Finding the biaxial strain in the (100) plane that gives Li2TaNbO6 (C2) the wanted mean nearest-neighbour distance

At which biaxial strain in the (100) plane does the mean nearest-neighbour distance of Li2TaNbO6 (C2) reach 1.983 Å, within 0.001 Å? We answered this with calculations using PBEsol in VASP. Calculations are available only at -1, 0, +1 and +2 %, so the answer is limited to these settings.

The first run, at 0 %, gives 1.979 Å.

The value is below the target, but a single run gives no direction, so we tried +2 % next and obtained 1.972 Å.

From a straight line through the two latest points, the target should lie at about -1.1 %. The closest setting, -1 %, gives 1.982 Å.

This is within the tolerance, which ends the search after three runs.